The pressure at which the isotopically pure lattice thermal conductivity at 300 K of ZnSe (zinc blende) reaches 22.7 W/(m K), within 0.1 W/(m K), was sought by calculations at the PBEsol level with GPAW. The accessible settings are restricted to 0, 0.5, 1, 1.5 and 2 GPa, and no runs are possible at any other value.

A first calculation was made at 0 GPa, yielding 21.4 W/(m K). A value below the target was obtained in the first run, which used a setting at one end of the range. The search is therefore continued on the one remaining side, with 0.5 GPa. The result is 22.1 W/(m K).

Drawing a straight line through the last two points yields about 0.93 GPa for the target. The next run was therefore performed at 1 GPa, giving 22.6 W/(m K). The tolerance is met, and the search is concluded with three runs in total.